For MgZnSeS (R3m), the thickness of a film with (11-20) faces was sought at which the mean nearest-neighbour distance equalled 2.3483 Å to within 0.0030 Å. The runs used MACE-MPA-0 in MACE 0.3.16. Calculations could be carried out only at 4, 6, 8 and 10 Å.

The first run, at 10 Å, gave 2.4047 Å. A value that was too high came from the first run, which had used the setting at the end of the range. The search therefore continued with 6 Å on the only side left, and this run gave 2.3878 Å. Since the last step had not gone far enough, the next run went on to 4 Å. It gave 2.3490 Å. This met the tolerance, and no further runs were needed. In total, three runs were made.